Matching a target minimum direct gap within a set of crystals of two elements

Which of 13 crystals of two elements has a minimum direct gap of 2.4 eV, within 0.1 eV? We calculate the minimum direct gap with optB86b-vdW in VASP, one candidate at a time. The atomic positions and cells were first relaxed with PBEsol. For every candidate, we already know the mean atomic mass:

\begin{tabular}{lrr}
\hline
candidate & structure & mean atomic mass (u) \\
\hline
PbS & rock salt & 120 \\
SiGe & wurtzite & 50 \\
CdTe & wurtzite & 120 \\
SnO2 & rutile & 50 \\
SiC & P6\_3mc & 20 \\
Sr3As2 & Fdd2 & 83 \\
AlSb & zinc blende & 74 \\
SiGe7 & C2/m & 67 \\
ZrO2 & fluorite & 41 \\
Ga2O3 & R-3c & 37 \\
FeSi & P2\_13 & 42 \\
TiO2 & Pbcn & 27 \\
AlP & wurtzite & 29 \\
\hline
\end{tabular}

Among crystals of two elements, earlier results link mean atomic mass and minimum direct gap: those with a higher mean atomic mass mostly have a smaller minimum direct gap. This helps us pick.

1. We start with SiC. The result is 3.4 eV.
2. Above the target. Next candidate: FeSi, with a higher mean atomic mass of 42 u. Result: 0.2 eV.
3. A straight line through the last two results puts the target at a mean atomic mass of about 27 u. Of the remaining candidates, TiO2 comes nearest (27 u). It gives 2.7 eV.
4. From a straight line through the two most recent points, a mean atomic mass of about 29 u is expected to meet the target. Among those left, AlP (29 u) is nearest, and its result is 2.4 eV.

So the search ends with this crystal, close enough to 2.4 eV.